Problem: which of 12 crystals that contain aluminium has a minimum optical phonon frequency of 21.8 cm⁻¹, within 3.0 cm⁻¹? I calculate the minimum optical phonon frequency with r2SCAN+D3(BJ) in VASP, one candidate at a time. I start from the bulk moduli found in earlier calculations, listed here for each candidate.

| candidate | bulk modulus (GPa) |
|---|---|
| Al2SbAs (P-4m2) | 66.86 |
| AlGaIn2Sb4 (Pmm2) | 51.32 |
| Al4TeSe2S (P3m1) | 29.75 |
| AlGaInSb3 (P3m1) | 51.38 |
| Al3InSb2As2 (Amm2) | 62.58 |
| AlGaIn2Sb4 (P3m1) | 49.58 |
| Al2TeSe (P6_3mc) | 27.46 |
| Al3BSb2As2 (Amm2) | 73.06 |
| Al4As3P (P-43m) | 82.57 |
| AlGaInAs3 (P3m1) | 70.43 |
| Al3GaSb2P2 (P-4m2) | 73.07 |
| Al4TeSeS2 (P3m1) | 30.94 |

In earlier results for crystals that contain aluminium, the minimum optical phonon frequency is mostly higher when the bulk modulus is higher. This tells me which candidate to try. The first candidate is Al3InSb2As2. Its minimum optical phonon frequency is 42.1 cm⁻¹. The value is too high, so the next candidate is AlGaIn2Sb4 (P3m1), with a lower bulk modulus of 49.58 GPa. It yields 28.1 cm⁻¹. To bring the value down I need a lower bulk modulus, so I calculate Al4TeSe2S (29.75 GPa) and find 22.0 cm⁻¹. The result for Al4TeSe2S, 22.0 cm⁻¹, reaches the target of 21.8 cm⁻¹ after three runs in total.